At which biaxial strain in the (001) plane does the minimum direct gap of KNa2Sb (Heusler) come to 1.480 eV, within 0.009 eV? The following runs with HSE06@PBE in GPAW settle this. We did not relax the structures with the same method: that step was done with PBEsol. Only the settings -1.6, -0.8, 0, +0.8 and +1.6 % can be used for runs.

We start at +0.8 % and obtain 1.389 eV.
The result lies below the target. A second run at +1.6 % is needed to find the direction, and it gives 1.327 eV.
From a straight line through the last two points, the target should lie near -0.37 %. The nearest setting we can use is 0 %, and it gives 1.448 eV.
Still short of the target after a step in the right direction, we go on to -0.8 %. The result is 1.480 eV.
Since this is close enough to 1.480 eV, within the tolerance, no further runs are needed. The search took four runs in total.

The following table gives each run from the steps above, in the order in which they were made.

```
strain (%)  minimum direct gap (eV)
0.8                           1.389
1.6                           1.327
0                             1.448
-0.8                          1.480
```